We seek the biaxial strain in the (11-20) plane at which SiC (P6_3mc) has a volume per atom of 10.781 Å³, within 0.030 Å³. The calculations use Tersoff in LAMMPS 22 Jul 2025. The search is limited to the settings -1.2, 0, +1.2 and +2.4 %.

A run at 0 % comes first. It returns 10.355 Å³.

The value so far is too low. We know that stretching a crystal usually gives it more volume. The next setting is therefore +2.4 %. It gives 10.763 Å³. That lies within the tolerance. The search took two runs.